**A wanted effective hole mass sought among crystals of space group P-3m1**

Among 9 crystals of space group P-3m1, one with an effective hole mass of 0.32 mₑ, within 0.04 mₑ, is sought. The effective hole mass is calculated for one candidate after another with PBEsol in Quantum ESPRESSO.

For each candidate, the minimum direct gap from earlier calculations is shown in the table.

```
candidate   minimum direct gap (eV)
SrCa2S3                       2.886
KTlBr2                        3.059
BaZn2P2                       0.784
BaMg2Bi2                      0.513
BaSr2Ti3O9                    2.064
Cs2PdC2                       1.733
CdPb2S3                       0.659
RbAgI2                        2.201
Al2GaInO6                     2.805
```

The choice is guided by earlier results for crystals of space group P-3m1, in which those with a larger minimum direct gap mostly have a larger effective hole mass.

The search starts with BaMg2Bi2, giving 0.11 mₑ.

Too low a value is obtained, so the search moves to a larger minimum direct gap. For BaZn2P2, with 0.784 eV, the result is 0.21 mₑ.

This is too low, so a crystal with a larger minimum direct gap is taken next: Cs2PdC2, with 1.733 eV. It gives 0.59 mₑ.

The search ends without a match. The minimum direct gap of the wanted crystal is placed between 0.784 eV and 1.733 eV by the results so far and by the rule that guided the search. None of the candidates not yet tried lies in that range. Closest was BaZn2P2, at 0.21 mₑ.